The goal was to find, among 14 crystals that contain iron, a crystal with a net spin moment per atom of 0.836 μB, give or take 0.070 μB. Candidates were calculated one by one with TPSS in VASP. Before these calculations, the crystal structures had been relaxed with PBEsol.

For each candidate, the density of states near the Fermi level was known from previous calculations. These values are collected in the following table.

\begin{tabular}{lr}
\hline
candidate & DOS within 0.2 eV of the Fermi level (states/eV per atom) \\
\hline
LaFeO3 (Imma) & 0.51 \\
ZrFeH2 (Cmmm) & 0.59 \\
MnFeNi3Ir3 (P-4m2) & 1.01 \\
La2AlFeO6 (R-3) & 0.47 \\
FeCo (R-3m) & 0.96 \\
FePt3 (Cmmm) & 0.94 \\
Nb2CrFe (P4/mmm) & 0.64 \\
FePd (P-3m1) & 0.91 \\
FeCoNiPt (Pmmm) & 0.57 \\
FeCo (WC type) & 1.90 \\
Fe2CoNi (Pmmm) & 0.93 \\
CrAl2FeGe2 (P-4m2) & 0.38 \\
Fe3RuSn4 (R3) & 0.76 \\
VFeO4 (Cmmm) & 0.52 \\
\hline
\end{tabular}

This rule held for crystals that contain iron in earlier results: those with a higher density of states near the Fermi level mostly had a larger net spin moment per atom. It shaped the order of the search.

1. The first candidate was Nb2CrFe, with a net spin moment per atom of 0.088 μB.
2. Since the value was below the target, MnFeNi3Ir3 was tried next, with a higher density of states near the Fermi level of 1.01 states/eV per atom. The result was 0.802 μB.

With that result, the search had found its crystal after two runs.